HgCdTe2 (P3m1): electron affinity controlled by thickness of a film with (11-20) faces

Question: at which thickness of a film with (11-20) faces does the electron affinity of HgCdTe2 (P3m1) reach 3.4 eV, within 0.1 eV? Calculations with r2SCAN in VASP 6.6.1 answer it. The accessible settings are limited to 4.6, 6.9, 9.2 and 11.5 Å.

Starting at 6.9 Å, the result is 3.8 eV.

The value is above the target, but one run cannot show the direction. At 9.2 Å the result is 4.0 eV.

The change moved away from the target, so the next run is on the other side, at 4.6 Å. It gives 3.4 eV.

The target 3.4 eV is met within the tolerance, and the search ends.